A shear modulus of 54 GPa, within 2 GPa, is the target for a search among 12 crystals that contain cadmium. The calculations use MACE-MPA-0 in MACE, one candidate after another. Each candidate's formation energy, as found in earlier calculations, appears in the table below.

```json
[
  {"candidate": "Mg4CdO5", "structure": "R-3m", "formation energy (eV/atom)": -2.466},
  {"candidate": "Zn3Cd2Te3Se2", "structure": "R3m", "formation energy (eV/atom)": -0.543},
  {"candidate": "MgZnCdO3", "structure": "C2/m", "formation energy (eV/atom)": -1.750},
  {"candidate": "Zn2CdTeS2", "structure": "Imm2", "formation energy (eV/atom)": -0.614},
  {"candidate": "La2CdSi", "structure": "Amm2", "formation energy (eV/atom)": -0.467},
  {"candidate": "Ba3CdO4", "structure": "Pm-3m", "formation energy (eV/atom)": -2.139},
  {"candidate": "TiCdTeO2", "structure": "P4/mmm", "formation energy (eV/atom)": -1.518},
  {"candidate": "ZnCdSn2O4", "structure": "Pm", "formation energy (eV/atom)": -1.293},
  {"candidate": "ZnCdO2", "structure": "P-6m2", "formation energy (eV/atom)": -1.213},
  {"candidate": "CsLuCdS3", "structure": "Cmcm", "formation energy (eV/atom)": -1.414},
  {"candidate": "MgSc2Al2CdO8", "structure": "Pm", "formation energy (eV/atom)": -2.983},
  {"candidate": "Mg2CdHg3O6", "structure": "C2/m", "formation energy (eV/atom)": -1.360}
]
```

The search is guided by a trend seen in earlier results for crystals that contain cadmium: where the formation energy is higher, the shear modulus is mostly lower.

The search starts with ZnCdSn2O4, which gives 15 GPa. Too low, so the search moves to a lower formation energy. The choice is Mg4CdO5, with −2.466 eV/atom, which gives 88 GPa. The last two results, joined by a straight line, call for a formation energy near −1.920 eV/atom. Among those left, MgZnCdO3 (−1.750 eV/atom) is closest. It gives 53 GPa. This is the crystal that was looked for, and the search stops here.